The target is a mean nearest-neighbour distance of 2.986 Å for Sn3Pb4Se7 (R-3m), with a tolerance of 0.002 Å. We vary the biaxial strain in the (0001) plane and compute each setting with LDA in VASP 6.6.1. Runs are possible only at -2, -1, 0, +1 and +2 %, and the search therefore stays within this set.

Starting at 0 %, we find 2.976 Å. The current value is too low. Since stretching a crystal usually moves its atoms apart, the search moves to +2 %, which gives 2.996 Å. A straight line through the last two runs reaches the target at about +1.0 %. The nearest available setting is +1 %, and it gives 2.986 Å. The result meets the target of 2.986 Å within the tolerance, so the search stops here.